The question was at which biaxial strain in the (010) plane the minimum direct gap of Zn2SiGeN4 (Pc) would reach 4.45 eV, within 0.04 eV, and we answered it with HSE06@PBE calculations in GPAW. Before any of this, the crystal structures had been relaxed with PBEsol. Only the settings -3, -1.5, 0, +1.5 and +3 % are admissible for the calculations.

We started at 0 % and got 4.25 eV. The value so far was too low. One point could not tell us the direction, so a second run at -3 % was needed, and it gave 4.52 eV.

We had the target bracketed by -3 % and 0 %, so we picked -1.5 % from the range between them and got 4.43 eV. So we had hit the target within the tolerance and stopped.

All of the runs from above are collected in the table below, first to last.

<table>
<tr><th>strain (%)</th><th>minimum direct gap (eV)</th></tr>
<tr><td>0</td><td>4.25</td></tr>
<tr><td>-3</td><td>4.52</td></tr>
<tr><td>-1.5</td><td>4.43</td></tr>
</table>